The mean nearest-neighbour distance of FeNi6Pt (P4/mmm) depends on the biaxial strain in the (001) plane. We look for the setting that gives 2.4668 Å, within 0.0020 Å. Each run uses EAM in LAMMPS 22 Jul 2025. The runs exist for 0, +1.5, +3 and +4.5 %, and for no other settings.

The search starts at +4.5 %, with a result of 2.4595 Å.

With the first run placed at the extreme end of the range and its result too low, the search could only move in one direction. +1.5 % was therefore tried next, giving 2.4818 Å.

Fit a straight line to the last two points. It predicts the target at about +3.5 %. At +3 %, the nearest setting, we obtain 2.4711 Å.

We find no suitable setting. The target of 2.4668 Å falls between the results for the neighbouring settings +3 % and +4.5 %. Both lie outside the tolerance. Of the two, +3 % comes closest with 2.4711 Å. Interpolating in a straight line, we estimate the target at about +3.6 %.